To find the thickness of a film with (111) faces that gives VIr3 (Cu3Au type) a density of states near the Fermi level of 0.828 states/eV per atom within 0.020 states/eV per atom, I ran PBE calculations in SIESTA 5.4.2. Structure relaxation was done earlier, with PBEsol. We can only run the calculations at 4.4, 6.6, 8.8 and 11 Å.

The first setting is 8.8 Å. The result is 0.951 states/eV per atom. Since the result is too high and a single run shows no direction, I ran 4.4 Å next. It gives 1.224 states/eV per atom. Wrong direction. The next run is at 11 Å, on the opposite side, and gives 0.830 states/eV per atom. This lies within the tolerance of the target, which ends the search.